### Finding a wanted elastic constant C12 among crystals of space group P-4m2

Among 11 crystals of space group P-4m2, you look for an elastic constant C12 of 25 GPa, with a tolerance of 1 GPa. The calculations run one by one in VASP with PBEsol.

Previous calculations supply the formation energy of all candidates, listed below.

| candidate | formation energy (eV/atom) |
|---|---|
| CsKMgS2 | −0.85 |
| MgZnO2 | −2.09 |
| Cd4Te3Se | −0.41 |
| Zn2SeS | −0.73 |
| Hg4Te3Se | −0.15 |
| In3AgSb2Te2 | −0.14 |
| Al3InP4 | −0.47 |
| KMgScN2 | −0.89 |
| Zn4Te3Se | −0.45 |
| AlIn5P6 | −0.26 |
| TiSi3C4 | −0.14 |

Earlier results for crystals of space group P-4m2 show that a higher formation energy mostly goes with a lower elastic constant C12. We use this to choose the next candidate.

The search begins with Al3InP4. The calculation yields an elastic constant C12 of 37 GPa. The result lies above the target. You move to a higher formation energy and pick In3AgSb2Te2 (−0.14 eV/atom), which yields 24 GPa. That matches the target of 25 GPa, and the search ends after two runs.